This page tracks a search through 9 sheets that contain tellurium for an energy above the bulk of 0.80 J/m² within 0.01 J/m², with each candidate calculated separately in SIESTA at the PBEsol+D3(BJ) level.

Earlier calculations already give the layer spacing of each candidate, as listed in the table below.

| candidate | form | layer spacing (Å) |
|---|---|---|
| Bi2Te3 | 2 layers | 9.9762 |
| Ga2In2TeSe3 | 2 layers | 8.1459 |
| BiSbTe3 | 3 layers | 9.9005 |
| In4TeSe2S | 2 layers | 8.2948 |
| Bi3SbTe6 | 2 layers | 9.9591 |
| InTe | 2 layers | 8.5153 |
| BiSbTe2Se | 3 layers | 9.6331 |
| Sb2As2Te5Se | 2 layers | 9.5674 |
| HgPbTeSe | 2 layers | 8.1350 |

For sheets that contain tellurium, earlier results suggest that the layer spacing and the energy above the bulk mostly rise together, so those with a larger layer spacing tend to have a higher energy above the bulk. This guides the choice.

The search begins with Bi2Te3, at 0.82 J/m². That is too high, so a crystal with a smaller layer spacing is next: BiSbTe3, whose layer spacing is 9.9005 Å. It gives 0.80 J/m². That matches the target of 0.80 J/m² closely enough, and this crystal is the one the search was after.